Among 9 point defects in crystals that contain oxygen, we searched for one with a change in volume per atom of -3.40 % to within 0.20 %. Each candidate was calculated in turn with BEEF-vdW as implemented in VASP 6.6.1. For each candidate, the distance to the site's neighbours has been calculated previously. The values are collected below.

```
candidate,crystal structure,defect,mean distance to neighbours (Å)
LiTaO3,R3c,25% Ga,2.01
GaInO3,P6_3/mmc,"Ni-doped, cell of 40 atoms",1.95
ZnSiO3,R-3,"In-doped, cell of 40 atoms",2.13
InO,I4/mmm,10% Pb,2.35
TiO2,I4_1/amd,"Y-doped, cell of 54 atoms",2.19
IrO2,P4_2/mnm,"Be-doped, cell of 24 atoms",1.91
Ba3SiO5,I4/mcm,"S-doped, cell of 36 atoms",2.12
HfO2,Pca2_1,12.5% Y,2.31
SrTiO3,I4/mcm,"Ag-doped, cell of 40 atoms",2.09
```

For point defects in crystals that contain oxygen, earlier results indicate that the change in volume per atom is mostly larger where the distance to the site's neighbours is larger. The choice of candidates follows this trend.

1. For the first candidate, In-doped ZnSiO3, the change in volume per atom came out as 3.96 %.
2. The value was too high. The next candidate, Be-doped IrO2, has a smaller distance to the site's neighbours of 1.91 Å, and it gave -3.37 %.

It is therefore the crystal that was looked for. The search required two runs.